### Crystals that contain tungsten screened for density

The task is to find, among 14 crystals that contain tungsten, one with a density of 10.1 g/cm³, within 0.5 g/cm³. Candidates are calculated one by one with PET-OMat-S in UPET 0.3.1.

Already known for all candidates is the mean atomic mass, listed here:

```
candidate	structure	mean atomic mass (u)
HfWSe5	I4mm	108
NbCo4W	F-43m	85
Ta5Nb2WC6	Pm	96
TiAlCoW	Pmmm	79
TiNi3Cu3W	Pmm2	75
RuWCN	P-6m2	78
TiW2	C2/m	139
AlW3C2	P6_3/mmc	100
TiW4	R-3m	157
Nb3Co6CuW3	Cm	96
W3MoO12	P4/mmm	52
ReW2	Fmmm	185
CoIrW6	Pm-3	169
Mn2WB4	Immm	48
```

Earlier results for crystals that contain tungsten show that a higher mean atomic mass mostly goes with a higher density. This guides the choice among these candidates.

TiW2 is calculated first and gives 14.2 g/cm³. Since the result is too high, the next choice is Ta5Nb2WC6, with a lower mean atomic mass of 96 u. The calculation gives 12.9 g/cm³. Too high. Next comes TiNi3Cu3W, whose mean atomic mass is lower at 75 u. Its result is 9.8 g/cm³. This is within the tolerance. The search is complete.